Which of the crystals that contain strontium comes closest to a target formation energy?

Calculations with PBE in GPAW 26.7.0, one candidate at a time, are used to find which of 13 crystals that contain strontium has a formation energy of -2.41 eV/atom, within 0.10 eV/atom. The table below lists the mean nearest-neighbour distance for each candidate, taken from earlier calculations.

```
candidate   structure  mean nearest-neighbour distance (Å)
Sr2ZnPdSi6         Cm                                 2.63
SrMg2Bi2        P-3m1                                 3.06
Sr2TiSnO6        Pmm2                                 2.11
BaSrHfTiO6       Pmmm                                 2.18
SrPbSe2          R-3m                                 3.13
SrLaTlWO6       F-43m                                 2.21
Sr2NCl           R-3m                                 2.76
SrAg4As2         R-3m                                 2.78
SrRuO3         I4/mcm                                 2.11
SrSi2Sn2        P-3m1                                 2.82
SrTi2SnO6        P4mm                                 1.99
BaSrZr2O6         R3m                                 2.23
SrCaCr2Bi4       P4mm                                 3.12
```

Earlier calculations on crystals that contain strontium show that the formation energy mostly increases with the mean nearest-neighbour distance. This rule, which we apply only to crystals that contain strontium, guides the choice.

Our first choice is SrAg4As2, which gives -0.32 eV/atom.

Since the value is too high, we look for a smaller mean nearest-neighbour distance. SrTi2SnO6, at 1.99 Å, gives -2.66 eV/atom.

This is too low, so we turn to a crystal with a larger mean nearest-neighbour distance: Sr2TiSnO6, with 2.11 Å. It gives -2.64 eV/atom.

Since the value is too low, we look for a larger mean nearest-neighbour distance. SrLaTlWO6, at 2.21 Å, gives -2.41 eV/atom.

We have found the crystal we were looking for, which ends the search.